Which of 14 crystals of space group R-3 that contain oxygen has a minimum direct gap of 3.5 eV, within 0.1 eV? We answer this by calculating the minimum direct gap of one candidate after another with r2SCAN in GPAW.

The mean atomic mass of each candidate is already known and is listed below.

| candidate | mean atomic mass (u) |
|---|---|
| TiRuO3 | 39.4 |
| In2O3 | 55.5 |
| ZrMnO3 | 38.8 |
| ZnCdC2O6 | 29.8 |
| RbSn2P3O12 | 33.8 |
| LaTaSn2O6 | 65.3 |
| CaHgC2O6 | 36.1 |
| Sr3WO6 | 54.3 |
| RbSn2Sb3O12 | 48.9 |
| TaSn2BiO6 | 72.3 |
| CdTiO3 | 41.7 |
| AgPO3 | 37.4 |
| MgTiO3 | 24.0 |
| Mg3WO6 | 35.3 |

Earlier results for crystals of space group R-3 that contain oxygen link a higher mean atomic mass to a smaller minimum direct gap in most cases, and the candidates are chosen accordingly.

The first candidate is MgTiO3, with a calculated minimum direct gap of 4.1 eV. This is above the target, so a crystal with a higher mean atomic mass is next: ZnCdC2O6, with 29.8 u. It gives 4.7 eV. The result for ZnCdC2O6 moved away from the target, against the rule of thumb, so the mean atomic mass is not the only factor. The search continues. Since the result exceeds the target, the next candidate has a higher mean atomic mass. This is CdTiO3 (41.7 u), which gives 3.6 eV. With a result matching 3.5 eV, this crystal is the one sought, identified after three runs.